Tuning the minimum direct gap of ScInCu2O4 (C2/m) by biaxial strain in the (010) plane

At what biaxial strain in the (010) plane is the minimum direct gap of ScInCu2O4 (C2/m) equal to 1.40 eV, within 0.01 eV? PBEsol calculations in GPAW give the answer. Calculations can be done at -4.5, -3, -1.5 and 0 % and at no other setting.

Starting at −4.5 % gives 1.43 eV. Starting at the extreme setting left a value that is too high. Every remaining setting lies on one side. The next run uses −1.5 % and gives 1.34 eV.

The last two results, joined by a straight line, hit the target at about −3.5 %. A run at −3 %, the nearest setting, gives 1.40 eV. Close enough to the target. Search finished after three runs.